Which of 14 point defects in crystals that contain selenium has a change in volume per atom of 2.294 %, within 0.100 %? We answer this by calculating the change in volume per atom of one candidate after another with PET-OMat-S+D3(BJ) in UPET. Values of distance to the site's neighbours for all candidates, known from earlier calculations, are collected in the table below.

```json
[
  {"candidate": "GaInTeSe", "crystal structure": "P-6m2", "defect": "12.5% Si", "mean distance to neighbours (Å)": 2.5600},
  {"candidate": "Sn2SeS3", "crystal structure": "P3m1", "defect": "5.56% I", "mean distance to neighbours (Å)": 3.0462},
  {"candidate": "MgSe", "crystal structure": "zinc blende", "defect": "Ni-doped, cell of 54 atoms", "mean distance to neighbours (Å)": 2.4258},
  {"candidate": "CdSe", "crystal structure": "zinc blende", "defect": "Ag-doped, cell of 32 atoms", "mean distance to neighbours (Å)": 2.6117},
  {"candidate": "NbSeSBr2", "crystal structure": "C2/m", "defect": "P-doped, cell of 30 atoms", "mean distance to neighbours (Å)": 2.2043},
  {"candidate": "Ga2TeSe", "crystal structure": "P3m1", "defect": "3.12% Zn", "mean distance to neighbours (Å)": 2.5672},
  {"candidate": "W3MoSe6S2", "crystal structure": "P3m1", "defect": "I-doped, cell of 36 atoms", "mean distance to neighbours (Å)": 2.7550},
  {"candidate": "GeSnSe3S", "crystal structure": "P3m1", "defect": "Bi-doped, cell of 24 atoms", "mean distance to neighbours (Å)": 2.8433},
  {"candidate": "WMoSe4", "crystal structure": "P-6m2", "defect": "6.25% Cl", "mean distance to neighbours (Å)": 2.4687},
  {"candidate": "BiSbTeSe2", "crystal structure": "Cm", "defect": "Cl-doped, cell of 30 atoms", "mean distance to neighbours (Å)": 2.9160},
  {"candidate": "WSeS", "crystal structure": "P-6m2", "defect": "Br-doped, cell of 48 atoms", "mean distance to neighbours (Å)": 2.5829},
  {"candidate": "Bi2SeO2", "crystal structure": "I4/mmm", "defect": "Cl-doped, cell of 25 atoms", "mean distance to neighbours (Å)": 3.5548},
  {"candidate": "Cd2TeSe", "crystal structure": "Cm", "defect": "16.7% Sb", "mean distance to neighbours (Å)": 2.7431},
  {"candidate": "Mg3Te2Se", "crystal structure": "Imm2", "defect": "Zn-doped, cell of 30 atoms", "mean distance to neighbours (Å)": 2.6104}
]
```

Earlier results for point defects in crystals that contain selenium link a larger distance to the site's neighbours to a larger change in volume per atom in most cases, and the candidates are chosen accordingly.

The first candidate is Ag-doped CdSe, with a calculated change in volume per atom of -0.423 %. This is below the target, so a crystal with a larger distance to the site's neighbours is next: Sn2SeS3 with 5.56% I, with 3.0462 Å. It gives 2.324 %. It is the crystal that was looked for, and the search ends here.